Screening crystals of space group P-4m2 by maximum atomic spin moment

The task is to find, among 10 crystals of space group P-4m2, one with a maximum atomic spin moment of 2.64 μB within 0.10 μB. Each candidate is calculated in turn with PBEsol in VASP. Given data: the mean nearest-neighbour distance of every candidate, taken from earlier calculations.

```
candidate    mean nearest-neighbour distance (Å)
Mn2Co3Au3                                   2.60
MgFeTe2                                     2.65
Ca2ZrMnBi4                                  3.07
RbCrCuN2                                    2.15
VFeNi3Pd3                                   2.57
Li2FeTe2                                    2.68
La4MnFe3Si4                                 2.55
In2Co3Ni3C2                                 2.06
TiTaAl3Co3                                  2.61
MnAl2RePb2                                  2.66
```

Earlier results for crystals of space group P-4m2 show that those with a larger mean nearest-neighbour distance mostly have a larger maximum atomic spin moment. This guides the choice of the next candidate. First comes In2Co3Ni3C2. Its maximum atomic spin moment is 0.12 μB. Too low. Next is Mn2Co3Au3, chosen for its larger mean nearest-neighbour distance of 2.60 Å, and it gives 3.67 μB. By a linear estimate from the last two results, the target lies at a mean nearest-neighbour distance near 2.44 Å. Closest among the rest is La4MnFe3Si4, at 2.55 Å, which gives 1.30 μB. The result lies below the target, so VFeNi3Pd3, whose mean nearest-neighbour distance is larger at 2.57 Å, is tried. It gives 3.11 μB. Based on the results so far and the search rule, the mean nearest-neighbour distance of the wanted crystal should lie between 2.55 Å and 2.57 Å. None of the untried candidates has a value there, so the search stops without a result. The closest value, 3.11 μB, belongs to VFeNi3Pd3.